Finding the biaxial strain in the (010) plane that gives TiW (Cmmm) a chosen maximum zone-centre phonon frequency without LO shift

The question is this. At what biaxial strain in the (010) plane does the maximum zone-centre phonon frequency without LO shift of TiW (Cmmm) reach 252 cm⁻¹, within 2 cm⁻¹? We answer it with EAM calculations in LAMMPS. Bear in mind that the runs are limited to 0, +1, +2 and +3 %.

At 0 %, the starting point, the value is 285 cm⁻¹. The first setting was the outermost one available. Its value was too high. So the remaining choices all lie on one side. We try +1 % next and obtain 272 cm⁻¹. From the last two runs, a linear estimate gives roughly +2.5 %. The closest setting we can use is +3 %. There the value is 251 cm⁻¹. That is close enough to 252 cm⁻¹. The search stops after three runs.

Here are all the runs from this section, listed in the order they were made.

```
strain (%)	max. phonon at Γ, no LO shift (cm⁻¹)
0	285
1	272
3	251
```